At which shear strain between [100] and [010] does the minimum direct gap of Sc3InN4 (Pmmm) reach 2.325 eV, within 0.007 eV? Runs with PBEsol0 in VASP 6.6.1 answer this. The structures used here had earlier been relaxed with PBE. The choice is limited to 0, +1.5, +3 and +4.5 %, since calculations are possible at these settings and at no others.

The search begins at 0 %, with a result of 2.477 eV. The search began at the limit of the available settings, and the result there was too high. With only one direction left open, the next run took +1.5 % and returned 2.443 eV. That moved toward the target without reaching it, so the search goes on to +3 %, which gives 2.388 eV. The last two runs, joined by a straight line, point to about +4.7 %. At +4.5 %, the nearest available setting, the result is 2.329 eV. That result is within the tolerance, and the search stops after four runs.